The band gap should be 0.38 eV, within 0.02 eV. Candidates: 12 crystals that contain zirconium, calculated in turn with rev-vdW-DF2 in CP2K. Geometry relaxation was done separately, with PBE+D3(BJ). The mean atomic mass is already known for every candidate:

| candidate | structure | mean atomic mass (u) |
|---|---|---|
| ZrHf2TiS8 | P2/m | 62.71 |
| ZrHf2Ti2S10 | C2 | 57.64 |
| ZrHfSnSe6 | P3m1 | 95.81 |
| ZrSnSeS3 | P3m1 | 64.18 |
| Zr3Hf4TiS16 | P-3m1 | 64.52 |
| ZrHf2TaSe8 | C2/m | 105.08 |
| ZrSeS | P3m1 | 67.42 |
| ZrPtSe4 | P2/c | 100.36 |
| BaZrTe6 | Amm2 | 124.27 |
| ZrHfSnS6 | P3m1 | 64.53 |
| ZrPtSe4 | P2/m | 100.36 |
| ZrHfSnTe6 | P3m1 | 128.22 |

In earlier results for crystals that contain zirconium, mean atomic mass and band gap mostly move in opposite directions: a higher mean atomic mass goes with a smaller band gap. The next candidate is chosen on that basis. The search starts at ZrHfSnTe6, which gives a band gap of 0.00 eV. Too low. ZrHfSnSe6, whose mean atomic mass is 95.81 u, is lower in mean atomic mass and gives 0.21 eV. Drawing a straight line through the last two results gives about 69.57 u for the mean atomic mass. Of those left, ZrSeS (67.42 u) is nearest: 0.38 eV. This crystal is the one that was looked for, and the search ends.